**Crystals of three elements: selection by volume per atom**

Calculations with MACE-MPA-0 in MACE are made for one candidate at a time to find which of 11 crystals of three elements has a volume per atom of 15.987 Å³ to within 0.800 Å³. Candidates and their known mean atomic masses:

| candidate | structure | mean atomic mass (u) |
|---|---|---|
| HfTi4N5 | Immm | 44 |
| VMnP2 | Pmn2_1 | 42 |
| Zn2SeS | Ima2 | 60 |
| SiGe7Sn2 | Cm | 77 |
| Sr3ZnO4 | Cmmm | 49 |
| Al6PtRu5 | C2/m | 72 |
| DyZnTl | P6_3/mmc | 144 |
| SnPb4Se5 | R-3m | 134 |
| Hf3GeO8 | Pm-3m | 61 |
| SrGa2Se4 | Cccm | 78 |
| AlGa3Sb4 | Cm | 90 |

Among crystals of three elements, a higher mean atomic mass has mostly gone with a larger volume per atom in earlier results, and the search uses this to choose the next candidate. The first candidate is VMnP2. Its volume per atom comes out as 12.664 Å³. This is too low, so a crystal with a higher mean atomic mass is next: Zn2SeS, with 60 u. It gives 21.947 Å³. The last two results, joined by a straight line, point to a mean atomic mass of roughly 48 u. Next: Sr3ZnO4 (49 u), result 16.084 Å³. The value agrees with 15.987 Å³ within tolerance, which identifies this crystal as the one being searched for.